I wanted to find, among 12 crystals of space group Imma, one with an effective electron mass of 0.41 mₑ give or take 0.02 mₑ. Each candidate was calculated in turn with PBE in GPAW 26.7.0. Earlier calculations give the band gap of each candidate, listed in the table below.

```
candidate  band gap (eV)
Mg2H3F               4.4
HfSnS4               0.3
Hf2GeN4              0.9
BaSrCl2F2            5.7
BaCaCl2F2            5.5
MgZnSiO4             3.0
SrSnSe2              0.4
PtSnSe4              0.4
AlGaH6               1.1
ZrHfS4               0.5
ScInCdO4             1.9
MgZnGeO4             1.8
```

I chose the next candidate using a trend from earlier results: for crystals of space group Imma, a larger band gap mostly means a larger effective electron mass.

I began with MgZnGeO4. Its effective electron mass comes out at 0.26 mₑ. To bring the value up, Mg2H3F is chosen for its larger band gap (4.4 eV). Result: 0.66 mₑ. A straight line through the last two results puts the target at a band gap of about 2.8 eV. Of the candidates left, MgZnSiO4 comes nearest with 3.0 eV, and it gives 0.33 mₑ. So the search ends without a result this time. Given what I've computed and the rule I followed, a band gap between 3.0 eV and 4.4 eV is what I'd need, but there's no untried candidate left in that range. The value that came closest was that of MgZnSiO4, 0.33 mₑ, and that was after three runs.